The question is simple: for which share of Se replaced by S does the volume per atom of Sb2TeSe2 (R3m) come to 27.86 Å³, within a margin of 0.10 Å³? Calculations with PBE+D3(BJ) in VASP supply the answer. The choice is limited, as the calculations can be carried out only at 0, 25, 50, 75 and 100 %.

At 75 %, the starting point, the result is 26.43 Å³. The result lies below the target. To learn which way to move, we need a second point, so the next run is at 50 %. It comes out at 26.93 Å³. If the last two results are joined by a straight line, the target lies at about 4 %. The nearest setting available, 0 %, gives 27.92 Å³. This falls within the tolerance of the target, and the search ends after three runs.